To find, among 12 crystals that contain arsenic, the one with an estimated Vickers hardness of 5.0 GPa, within 0.1 GPa, I calculated the candidates one by one using PET-OMAD-S in UPET.

The table below lists the volume per atom of each candidate, taken from earlier calculations.

| candidate | volume per atom (Å³) |
|---|---|
| Ga2AsP (P-4m2) | 21.4 |
| AlGa2InSbAs3 (Pmm2) | 25.4 |
| Al2Ga2SbAs3 (P-4m2) | 24.3 |
| AlGaSbAs (Pc) | 25.7 |
| Al6AsP5 (Cm) | 20.8 |
| AlGa3SbAs3 (P3m1) | 24.2 |
| GaIn3As3P (R3m) | 26.2 |
| B4Sb2AsP (R3m) | 15.1 |
| Ga3SbAsP (P3m1) | 23.6 |
| AlGa2In3As6 (C222) | 25.4 |
| Al3In2As5 (R3m) | 24.9 |
| In2AsP (Ima2) | 26.8 |

In earlier results for crystals that contain arsenic, the ones with a larger volume per atom mostly have a lower estimated Vickers hardness, so I picked candidates with that in mind. My first choice was In2AsP, and its estimated Vickers hardness turned out to be 4.3 GPa. To bring the value up, the next candidate needed a smaller volume per atom, so I took GaIn3As3P (26.2 Å³), which gave 4.1 GPa. The rule of thumb failed for GaIn3As3P, whose result lay further from the target, so the volume per atom alone does not settle it. The search continued from that point. Being too low, the result pointed to a crystal with a smaller volume per atom. That was Al3In2As5, at 24.9 Å³, with a result of 4.5 GPa. The last two results, joined by a straight line, point to a volume per atom of about 23.3 Å³. Among the remaining crystals Ga3SbAsP is closest, with 23.6 Å³, and it gave 5.2 GPa. A straight line through the last two results puts the target at a volume per atom of about 24.0 Å³. Of the crystals left, AlGa3SbAs3 comes nearest, at 24.2 Å³, and it gave 4.9 GPa. That matches 5.0 GPa, so this crystal is the one the search was after.